### Finding the strain along [11-20] under uniaxial stress that gives WTeSe (P6_3mc) a wanted density

At which strain along [11-20] under uniaxial stress does the density of WTeSe (P6_3mc) reach 9.93 g/cm³, within 0.01 g/cm³? We answer this with PBE+D3(BJ) calculations in the unnamed plane-wave code. Only the settings -1, 0, +1 and +2 % are available for runs.

A first run at 0 % gives 9.86 g/cm³. The value is too low. Since stretching a crystal usually lowers its density, the next setting to try is -1 %, which gives 9.93 g/cm³. This is within the tolerance, so the search stops here.